Candidates are taken from 10 crystals of space group Cm and calculated one by one with tblite at the GFN1-xTB level, until one has an estimated Vickers hardness within 0.1 GPa of 5.2 GPa. Table: bulk modulus per candidate, from earlier calculations.

```
candidate      bulk modulus (GPa)
Al5InP6                        69
Si6GeSn                        84
AlGa4As3P2                     60
Al4Ga3InAs2P6                  69
AlGa3In2As3P3                  66
Al6As5P                        68
Al2AsP                         69
Al2In3AsP4                     66
Ga5InAs3P3                     65
Si5Ge8Sn3                      73
```

Among crystals of space group Cm, a higher bulk modulus has mostly gone with a higher estimated Vickers hardness in earlier results, and the search uses this. The search starts with AlGa3In2As3P3, which gives 4.5 GPa. This is too low, so a crystal with a higher bulk modulus is next: Si5Ge8Sn3, with 73 GPa. It gives 4.9 GPa. Below target. A candidate with a higher bulk modulus is taken: Si6GeSn, bulk modulus = 84 GPa, giving 6.0 GPa. The search ended without a match. Based on the results so far and the rule that guided the search, the wanted crystal should have a bulk modulus between 73 GPa and 84 GPa. None of the untried candidates lies in that range. The closest result was that of Si5Ge8Sn3, at 4.9 GPa.